The question in this section is which of 10 gallium-doped crystals has a substitution energy of 4.9 eV, to within 0.1 eV. The substitution energy was calculated one candidate at a time with PET-OMat-S in UPET.

The distance to the site's neighbours of each candidate is already known from earlier calculations and is listed in the table below.

| candidate | crystal structure | defect | mean distance to neighbours (Å) |
|---|---|---|---|
| CdBr2 | – | Ga-doped, sheet, cell of 36 atoms | 2.77 |
| AlInO3 | R3c | Ga-doped, cell of 40 atoms | 2.03 |
| Zn6TeS5 | Cm | Ga-doped, cell of 24 atoms | 2.49 |
| TaGe2 | P6_222 | Ga-doped, cell of 27 atoms | 2.81 |
| HfSi2SnO8 | I-4m2 | Ga-doped, cell of 36 atoms | 1.82 |
| Si5GeSn2 | Cmm2 | Ga-doped, cell of 32 atoms | 2.53 |
| Al5Ni3 | C2/m | Ga-doped, cell of 32 atoms | 2.67 |
| Si4SnC5 | R3m | Ga-doped, cell of 40 atoms | 2.02 |
| Sr2TaAlO6 | Fm-3m | Ga-doped, cell of 40 atoms | 1.98 |
| Al2In3As4P | R3m | Ga-doped, cell of 30 atoms | 2.54 |

Previous results indicate that, for gallium-doped crystals, those with a larger distance to the site's neighbours tend to have a lower substitution energy. I used this to select the candidates.

First, Ga-doped AlInO3 was calculated, and the result is 3.0 eV.

The value is below the target, so the next candidate has a smaller distance to the site's neighbours. This is Ga-doped HfSi2SnO8 (1.82 Å), which gives 4.9 eV.

Since this is within the tolerance, the search ended here with the crystal that was being looked for, having needed two runs.